# Search over pressure for a target volume per atom in AlRu (CsCl type)

Which pressure gives AlRu (CsCl type) a volume per atom of 12.86 Å³, within 0.03 Å³? Runs with PET-MAD-S 1.6 in UPET 0.3.1 are used to find it. Runs are available only at 0, 3, 6 and 12 GPa.

The first run, at 0 GPa, gives 13.24 Å³.

The last result was too high. The next setting was chosen on the side indicated by a known effect. That effect is that pressure lowers the volume per atom. With 6 GPa, the value is 12.87 Å³.

This value lies close enough to the target of 12.86 Å³. The search is complete.